Which of 14 crystals that contain selenium has a band gap of 2.28 eV within 0.10 eV? Band gap is calculated one candidate at a time with r2SCAN+D3(BJ)-ATM in the unnamed code. Crystal structures relaxed with r2SCAN before these calculations.

Already known mean atomic mass per candidate:

\begin{tabular}{lr}
\hline
candidate & mean atomic mass (u) \\
\hline
Zn2SeS (I-42d) & 60 \\
GeSe2 (I-42d) & 77 \\
Zn4SeS3 (P3m1) & 55 \\
Mg2SeS (I-42d) & 40 \\
Na4SeSO8 (F222) & 24 \\
Li2YSbTe2Se2 (P2/m) & 80 \\
GaCd2AgSe4 (I-42m) & 90 \\
Be4Se3S5 (P1) & 36 \\
TaNb3Se8 (P2/m) & 91 \\
HfGeSe (P4/nmm) & 110 \\
BaMo3Se3 (P6\_3/m) & 95 \\
Cd5Se4S (Imm2) & 91 \\
Ga2TeSe2 (I4\_1md) & 85 \\
Cu3Se2 (P-42\_1m) & 70 \\
\hline
\end{tabular}

The search is guided by earlier results for crystals that contain selenium: where the mean atomic mass is higher, the band gap is mostly smaller. For Li2YSbTe2Se2, the first candidate, band gap is 0.89 eV. Since the result falls short, the next pick has a lower mean atomic mass: Zn2SeS at 60 u, yielding 2.24 eV. This crystal is the one looked for, and the search ends here.